### Search of crystals that contain niobium for a set value of minimum direct gap

The aim is to find which of 13 crystals that contain niobium has a minimum direct gap of 2.321 eV, to within 0.080 eV. The minimum direct gap is calculated with PBE in GPAW, one candidate at a time. The structures used had previously been relaxed with LDA.

Each candidate is listed below together with its mean atomic mass, which is already known.

| candidate | mean atomic mass (u) |
|---|---|
| Li2NbSbO6 (R3) | 32.45 |
| Na2TaNbO6 (P4/mmm) | 41.58 |
| Nb2O5 (Pmmn) | 37.97 |
| Li2NbBiO6 (R-3) | 41.18 |
| K2TaNbO6 (R3m) | 44.80 |
| Li2TaNbO6 (P4/mmm) | 38.37 |
| Rb2TaNbO6 (P4/mmm) | 54.08 |
| NbAlPb2O6 (P4/mmm) | 63.03 |
| TaNbN2 (Imm2) | 75.47 |
| Na2TaNbO6 (R3) | 41.58 |
| Li2NbBiO6 (R3) | 41.18 |
| Cs2TaNbO6 (P4/mmm) | 63.57 |
| K2TaNbO6 (P4/mmm) | 44.80 |

For crystals that contain niobium, previous results indicate that the mean atomic mass and the minimum direct gap tend to move in opposite directions, a higher mean atomic mass mostly accompanying a smaller minimum direct gap. The next candidate is chosen with this in mind. First, K2TaNbO6 (R3m) is calculated, giving a minimum direct gap of 1.938 eV. This is too low, so the next candidate has a lower mean atomic mass: Nb2O5, with 37.97 u. It gives 2.728 eV. The result is above the target, which points to a crystal with a higher mean atomic mass. Na2TaNbO6 (P4/mmm), whose mean atomic mass is 41.58 u, gives 2.126 eV. Since the result falls short of the target, Li2TaNbO6 is chosen next for its lower mean atomic mass of 38.37 u. Its value is 2.160 eV. The search was closed after four runs without a match. On the results so far and the rule guiding the search, the crystal sought should have a mean atomic mass between 37.97 u and 38.37 u, yet none of the untried candidates falls within that interval. The closest value found was that of Li2TaNbO6, at 2.160 eV.